Looking among 10 crystals of space group P4/nmm for a volume per atom of 15.24 Å³ within 0.40 Å³. Volume per atom is calculated for one candidate at a time, with SevenNet-l3i5+D3(BJ) in SevenNet.

The candidates, with mean atomic mass as already known:

| candidate | mean atomic mass (u) |
|---|---|
| BaMgAsF | 64 |
| SbBrO | 73 |
| Na2InH4O4F | 21 |
| LaClO | 63 |
| Na2InH4IO4 | 30 |
| BaTiSnPbO6 | 61 |
| SrClF | 47 |
| LiBeP | 16 |
| LaBiS2O | 86 |
| BaLiTeF | 73 |

In earlier results for crystals of space group P4/nmm, the volume per atom is mostly larger when the mean atomic mass is higher. This is used to pick candidates.

The first candidate, LiBeP, gives 12.40 Å³. The value lies below the target, and a candidate with a higher mean atomic mass is taken: Na2InH4IO4 (30 u), which gives 14.21 Å³. That is too low, so the next candidate has a higher mean atomic mass: SrClF, with 47 u. It gives 19.78 Å³. The search stops here. Judging by the results so far and the rule that guided the search, the wanted crystal has a mean atomic mass between 30 u and 47 u. None of the candidates not yet tried is in that range. The closest so far is Na2InH4IO4, with 14.21 Å³.